# A crystal with a chosen minimum direct gap from among crystals that contain silicon

We search 14 crystals that contain silicon for one with a minimum direct gap of 5.674 eV (to within 0.200 eV), calculating candidates one by one with PBEsol in GPAW 26.7.0.

We start from the mean nearest-neighbour distance of the candidates, as found in earlier calculations.

| candidate | structure | mean nearest-neighbour distance (Å) |
|---|---|---|
| MgZnSi2N4 | Pc | 1.825 |
| SiN2 | Pa-3 | 1.605 |
| HfSiN2O | Cm | 1.778 |
| LuYSi2O7 | C2 | 1.748 |
| SiO2 | I-4m2 | 1.631 |
| ZrSiO4 | F-43m | 1.687 |
| HfSi2SnO8 | Pmmm | 1.850 |
| SnSiO4 | Pmn2_1 | 1.865 |
| SiGeSn2Se4S4 | C2 | 2.273 |
| BaAlSiH | P3m1 | 2.144 |
| SiSnC2 | P6_3mc | 1.951 |
| Sc2Si2O7 | Fd-3m | 1.849 |
| Si2GeSnO8 | Cmmm | 1.830 |
| Si7Ge | P-43m | 2.364 |

For crystals that contain silicon, earlier results suggest that the minimum direct gap is mostly smaller where the mean nearest-neighbour distance is larger, and the search follows this trend.

Starting with SnSiO4, we obtain a minimum direct gap of 2.002 eV.

The value is too low, and SiN2, having a smaller mean nearest-neighbour distance of 1.605 Å, is therefore examined. It gives 5.676 eV.

This is the crystal we were after, which completes the search.